Identifying a crystal with the required longitudinal speed of sound from among crystals of space group C2/m

The task is to find which of 14 crystals of space group C2/m has a longitudinal speed of sound of 7.7 km/s, to within 0.2 km/s. The longitudinal speed of sound is calculated for one candidate at a time with PBEsol in VASP 6.6.1.

Earlier calculations give the following values of volume per atom for the candidates.

```
candidate   volume per atom (Å³)
W3Si4Ge2                   13.89
TaAs2                      17.69
AlInCu2O4                  11.80
KHgS                       27.52
In2Cd                      24.20
Zr4CN3                     12.05
TiMoN2O2                   12.40
TaP2                       15.58
YIn2Cu3O6                  14.18
SrCaMg4Sb4                 28.81
Na3InCo2O6                 10.36
Y2ScAlN4                   12.07
Mg2CdC3N6                  11.55
Mg2TiGeO6                   9.41
```

Past results for crystals of space group C2/m suggest that a larger volume per atom mostly means a lower longitudinal speed of sound, and this is used to guide the search.

The first candidate is In2Cd, with a longitudinal speed of sound of 2.5 km/s. Next comes Mg2TiGeO6, chosen for its smaller volume per atom of 9.41 Å³ because the last result was too low, and it yields 7.8 km/s. This is the crystal sought, and the search ends after two runs.